The volume per atom of W2MoSi6 (C2/m) was to be brought to 13.218 Å³, within 0.010 Å³, by choosing the strain along [100] under uniaxial stress. Each run used PBEsol in VASP 6.6.1. Runs were possible only at -1.5, -0.75, 0, +0.75 and +1.5 %.

At 0 %, the first run gave 13.349 Å³. It is known that stretching a crystal usually gives it more volume. Because the current value was too high, −0.75 % was chosen next. It gave 13.284 Å³. A straight line through the two latest runs gave about −1.51 % for the target, so the next run was at −1.5 %, the closest available. It gave 13.220 Å³. The tolerance was met at this point, and the search for 13.218 Å³ was complete.